For Al5GaAs2N4 (P3m1), the density is to be brought to 3.88 g/cm³, within 0.01 g/cm³, by varying the biaxial strain in the (0001) plane. Calculations with PBE in VASP 6.6.1 supply the values. No setting other than -1.5, 0, +1.5 and +3 % is available for a run.

Starting at 0 %, the calculation returns 3.95 g/cm³. The value so far is too high. Since stretching a crystal usually lowers its density, the next setting is +3 %. It gives 3.80 g/cm³. The last two runs, joined by a straight line, meet the target near +1.4 %. Of the available settings, +1.5 % is closest. It gives 3.88 g/cm³. This is within the tolerance, and the search ends.